# The volume per atom of crystals of three elements: looking for a match

Among 13 crystals of three elements, the search is for a crystal with a volume per atom of 22.8 Å³, allowing 0.8 Å³. Each candidate's volume per atom is computed in turn with PBE+U in VASP.

For each candidate, the mean atomic mass is available in advance, as shown here.

| candidate | mean atomic mass (u) |
|---|---|
| Gd5Ga11Ni6 (Cmmm) | 87 |
| Cs3GdCl6 (Fm-3m) | 77 |
| MnPd2O4 (I4_1/amd) | 47 |
| LaMnF7 (P2_1) | 36 |
| GdOs2C2 (Fddd) | 112 |
| CrBi2O5 (Cmc2_1) | 69 |
| Eu3ReB7 (Cmcm) | 65 |
| CoAgO2 (P6_3/mmc) | 50 |
| Li2Eu2Fe15 (R-3m) | 61 |
| Gd3SiGe (Cmmm) | 114 |
| Li10Mn3F16 (R-3m) | 19 |
| Sr2GdAu2 (Pnnm) | 145 |
| Gd3MgNi14 (R3m) | 73 |

In crystals of three elements, as earlier calculations show, a higher mean atomic mass mostly coincides with a larger volume per atom. The search takes this tendency as its guide.

1. The first calculation, for Sr2GdAu2, yields 30.4 Å³.
2. With the value above the target, Gd3SiGe is chosen for its lower mean atomic mass of 114 u. Its result is 25.0 Å³.
3. A linear estimate from the last two results gives a mean atomic mass of about 101 u. GdOs2C2 is nearest among those left. Its mean atomic mass is 112 u, and it gives 14.1 Å³.

The search ends without a candidate to propose. Its guiding rule and the values computed so far narrow the mean atomic mass of the desired crystal to the range from 112 u to 114 u, and no candidate left untried falls inside it. Of the crystals examined, Gd3SiGe came closest, at 25.0 Å³.